Which of 9 films with (10-10) faces has a maximum atomic spin moment of 3.965 μB within 0.080 μB? To answer this, candidates were calculated one after another using r2SCAN as implemented in the unnamed code. Prior to these calculations, the geometries were optimised with PBEsol.

The following table lists, for each candidate, the density of states near the Fermi level established in earlier calculations.

| candidate | crystal structure | film | DOS within 0.2 eV of the Fermi level (states/eV per atom) |
|---|---|---|---|
| Co2Rh(10-10) | P-3m1 | 8.9 Å | 0.9 |
| Mn5Ni2Pd3Ge5(10-10) | – | 10 Å, Ni at the surface | 0.4 |
| Cr2GaC(10-10) | P6_3/mmc | 7.4 Å | 0.6 |
| MnPdGe(10-10) | – | 10 Å, Pd at the surface | 0.3 |
| Mn2P(10-10) | P-62m | 20.8 Å | 0.7 |
| HfFeGe(10-10) | P-62m | 11.2 Å | 0.6 |
| MgCo2(10-10) | P6_3/mmc | 12.3 Å | 0.7 |
| HfMnGe(10-10) | P-62m | 5.7 Å | 0.7 |
| Co(10-10) | hcp | 12.8 Å | 0.8 |

Among films with (10-10) faces, a higher density of states near the Fermi level has in earlier results mostly gone with a smaller maximum atomic spin moment. The selection of candidates was guided accordingly. The first calculation, for Mn2P(10-10), yields a maximum atomic spin moment of 3.184 μB. Being below the target, this result points to a lower density of states near the Fermi level. Cr2GaC(10-10), with 0.6 states/eV per atom, was therefore calculated next and gives 2.281 μB. Contrary to the expected trend, Cr2GaC(10-10) moves the result away from the target, so the density of states near the Fermi level cannot be the sole guide. Since the result is too low, a candidate with a lower density of states near the Fermi level was selected, namely MnPdGe(10-10) (0.3 states/eV per atom), which gives 3.923 μB. This crystal is therefore the one sought, and the search ends here.